The target was a Debye temperature of 226 K, with a tolerance of 10 K, and the candidates were 11 crystals of space group P3m1. Each run used PET-MAD-S 1.6 in UPET 0.3.1 and covered a single candidate.

Before the search, we gathered the mean nearest-neighbour distance of each candidate from earlier calculations:

| candidate | mean nearest-neighbour distance (Å) |
|---|---|
| GaCuTeSe | 2.4476 |
| Cd4HgTe5 | 2.8382 |
| Al2GaP3 | 2.3650 |
| Mg5HgTe3S3 | 2.5827 |
| Al2InAs3 | 2.4817 |
| HfTiNbN3 | 2.1732 |
| GaIn2As3 | 2.5462 |
| Ga2InBi3 | 2.7758 |
| Al3SbAs2 | 2.4957 |
| Mg4TeS3 | 2.4873 |
| GaInAs2 | 2.5199 |

Among crystals of space group P3m1, earlier results showed that the Debye temperature was mostly lower where the mean nearest-neighbour distance was larger. The search followed this trend.

For the first candidate, Ga2InBi3, the calculation gave 179 K.

The value lay below the target, so the search moved to a smaller mean nearest-neighbour distance. For Mg5HgTe3S3, with 2.5827 Å, the calculation gave 223 K.

This crystal met the target within the tolerance, and the search ended after two runs.